Which biaxial strain in the (0001) plane gives Fe5Si3 (P6_3/mcm) a density of 6.677 g/cm³, within 0.020 g/cm³? We find out by calculation with PET-OMat-S in UPET. Runs are available only at -3.6, -2.4, -1.2 and 0 %.

At −3.6 %, the first run yields 6.987 g/cm³. At this point the value is too high. A known fact helps here: stretching a crystal usually lowers its density. It points the search toward −2.4 %. The value for −2.4 % is 6.892 g/cm³. A straight line through the last two runs reaches the target at about +0.3 %. The nearest available setting is 0 %. It gives 6.665 g/cm³. This meets the target within the tolerance. The search took three runs.

For reference, the next table gathers all of these runs in the order in which they were done.

| strain (%) | density (g/cm³) |
|---|---|
| −3.6 | 6.987 |
| −2.4 | 6.892 |
| 0 | 6.665 |